Among 11 crystals of space group P2_1/m that contain silicon, the one with a density of 7.682 g/cm³, within 0.200 g/cm³, is sought. The density is calculated for one candidate at a time, with PET-OMat-S in UPET. The mean atomic mass is already known for each candidate. It is listed below.

| candidate | mean atomic mass (u) |
|---|---|
| La2Si2O7 | 40.5 |
| ZrHfSi2 | 81.5 |
| Si2PbN4 | 45.6 |
| Ti2NiRuSi2 | 51.9 |
| Si2GeP4 | 36.1 |
| Si3Ge | 39.2 |
| Pd2SiGe | 78.4 |
| TiPdSi2 | 52.6 |
| TiTaCo2Si2 | 67.1 |
| NiMoSiGe | 63.8 |
| NiRuSiGe | 65.1 |

It has been found for crystals of space group P2_1/m that contain silicon that, where the mean atomic mass is higher, the density is mostly higher as well. This guides the search. The search begins with La2Si2O7. It gives 4.446 g/cm³. The value is too low. The next candidate, NiRuSiGe, has a higher mean atomic mass (65.1 u). For it, 7.880 g/cm³ is obtained. This crystal is accordingly the one looked for, and no further crystals are examined.